**A crystal with a target ionisation energy among films with (100) faces that contain phosphorus**

Here the goal is an ionisation energy of 5.587 eV, to within 0.040 eV, among 8 films with (100) faces that contain phosphorus. I did the calculations one by one with LDA in VASP 6.6.1. For each candidate, the mean nearest-neighbour distance is known from earlier calculations and is shown below.

```
candidate,crystal structure,film,mean nearest-neighbour distance (Å)
Al2Ga2InP5(100),Imm2,7.8 Å,2.34
B3PN2(100),Imm2,5.5 Å,1.56
In3AsP2(100),Imm2,8.3 Å,2.52
In5SbAs2P2(100),I-4m2,6.4 Å,2.58
Ga3SbAsP(100),Imm2,4.0 Å,2.36
Al3As2P(100),I-4m2,7.9 Å,2.38
GaIn2P3(100),Imm2,4.0 Å,2.34
Al3AsP2(100),Imm2,7.8 Å,2.34
```

For films with (100) faces that contain phosphorus, earlier results show that those with a larger mean nearest-neighbour distance mostly have a lower ionisation energy, so I used that to guide the choice. I started with In5SbAs2P2(100), which gives 4.892 eV. The value is too low, so GaIn2P3(100) is tried next for its smaller mean nearest-neighbour distance of 2.34 Å. It gives 5.574 eV. This crystal is the one I was searching for.